The question here is which of 9 crystals of space group R-3c has a band gap of 3.499 eV, within 0.300 eV, where the band gap is calculated with HSE06 in VASP one candidate at a time. These calculations start from structures that had already been relaxed with r2SCAN.

The mean atomic mass is already known for every candidate and is listed below.

| candidate | mean atomic mass (u) |
|---|---|
| LaAuO3 | 77 |
| Fe2O3 | 32 |
| AlBO3 | 17 |
| LaCrO3 | 48 |
| LaCrSe3 | 86 |
| NiBiO3 | 63 |
| LaMnO3 | 48 |
| ScBO3 | 21 |
| LaCrS3 | 57 |

Earlier results for crystals of space group R-3c show that those with a higher mean atomic mass mostly have a smaller band gap, and this guides which candidate to try next. Starting with AlBO3, the band gap is 7.935 eV. Because the result is too high, we choose LaCrS3 next, whose mean atomic mass of 57 u is higher. Its value is 1.410 eV. Below target. A candidate with a lower mean atomic mass is taken: Fe2O3, mean atomic mass = 32 u, giving 2.249 eV. Because the result is too low, we choose ScBO3 next, whose mean atomic mass of 21 u is lower. Its value is 6.315 eV. The search is closed without a match. In the course of four runs, the computed results and the search rule together indicated that the crystal we want should have a mean atomic mass between 21 u and 32 u, yet none of the candidates still left to try has a mean atomic mass in that span. The closest we came was with Fe2O3, at 2.249 eV.